Out of 9 crystals of space group R3m, the goal is one with a band gap of 2.940 eV, within 0.090 eV. Candidates are calculated one after another with PBE0 in VASP. Before these calculations, the structures had been relaxed with a different method, PBEsol.

For each candidate the mean atomic mass is already available:

```
candidate    mean atomic mass (u)
K2Na3CuSb2                  56.78
LuScO3                      53.58
GeSiC2                      31.18
GaInP2                      61.62
Mg2Zn2TeSe3                 67.99
MgZn3Se2S2                  55.31
Al3GaSb2As2                 68.00
MgCd3Se2S2                  72.95
MgHg3Se2S2                 106.02
```

Earlier results for crystals of space group R3m show that those with a higher mean atomic mass mostly have a smaller band gap. That is a useful guide when choosing the next candidate.

1. The calculation for MgCd3Se2S2, the first candidate, gives 2.555 eV.
2. That is too low, so the next candidate should have a lower mean atomic mass: Al3GaSb2As2, with 68.00 u. It gives 1.202 eV.
3. With Al3GaSb2As2 the value went the wrong way, which shows that the mean atomic mass is not the only factor. We are below the target, so I chose GeSiC2, which has a lower mean atomic mass (31.18 u). The calculation gives 2.969 eV.

So this crystal is the one, found after three runs.